At which strain along [0001] under uniaxial stress does the band gap of AlGa5N6 (R3) come to 3.587 eV, within 0.004 eV? I settle this with HSE06@PBE calculations in GPAW. The crystal structures were relaxed beforehand with r2SCAN. The set of settings I can compute is fixed to -1, -0.5, 0, +0.5 and +1 %, and no other setting can be checked.

The first run, at 0 %, gives 3.563 eV. With the value below the target and only one run done, I probe at -1 %. The result is 3.586 eV. The result lies within the tolerance. I end the search after two runs.